## Thickness of a film with (010) faces required for a target surface energy in Si5GeC2 (Cm)

Si5GeC2 (Cm): the thickness of a film with (010) faces is sought at which the surface energy equals 0.869 J/m² within 0.004 J/m². Runs use PBE in the unnamed plane-wave code. Runs are available only at 3.5, 7.1, 10.6 and 14.2 Å.

The first run, at 7.1 Å, gives 0.880 J/m². Too high. With one run the direction is unknown, so a second run is made at 10.6 Å: 0.871 J/m². The target was 0.869 J/m². This result is within tolerance, and the search stops here.